**A target volume per atom among crystals that contain aluminium**

We look for a volume per atom of 14.93 Å³, to within 0.60 Å³, among 11 crystals that contain aluminium, calculating the candidates one by one with vdW-DF in SIESTA 5.4.2. For every candidate we already know the mean atomic mass, given in the following table.

```
candidate                  mean atomic mass (u)
Al4C3 (R-3m)                              20.57
AlGaIn2P4 (Fmm2)                          56.28
GaAlN2 (P-4m2)                            31.18
Al3InO6 (R3)                              29.18
NbAl3Ni2 (P4/mmm)                         48.54
Sc3AlGaN5 (Cm)                            30.16
AlGaIn2Sb4 (Fmm2)                        101.67
TaAl3Ni2 (P4/mmm)                         63.21
AlCu (R-3m)                               45.26
ScAlO3 (cubic perovskite)                 23.99
LaAlO3 (I4/mcm)                           42.78
```

Earlier results for crystals that contain aluminium show that those with a higher mean atomic mass mostly have a larger volume per atom, and we use this to guide the choice.

Starting with LaAlO3, we get 11.51 Å³. That is too low, so next comes a crystal with a higher mean atomic mass: AlGaIn2P4, whose mean atomic mass is 56.28 u. It gives 24.75 Å³. A straight line through the last two results puts the target at a mean atomic mass of about 46.27 u. Of the candidates left, AlCu comes nearest (45.26 u), and it gives 14.58 Å³. Its value matches the target of 14.93 Å³ within the tolerance, so this is the crystal the search was meant to find.